### Finding the biaxial strain in its plane that gives Mo2SeS3 (single layer) a target mean nearest-neighbour distance

Task: find the biaxial strain in its plane at which the mean nearest-neighbour distance of Mo2SeS3 (single layer) reaches 2.442 Å, within 0.002 Å. Each run calculates the mean nearest-neighbour distance with r2SCAN in VASP 6.6.1. Calculations can be run at -2.4, -1.2, 0, +1.2 and +2.4 % and at no other settings.

Run 1 at +1.2 %: 2.433 Å.

The value is too low, and stretching a crystal usually moves its atoms apart. The next setting is therefore +2.4 %, with a result of 2.442 Å.

The result lies within the tolerance of the target, and the search stops after two runs.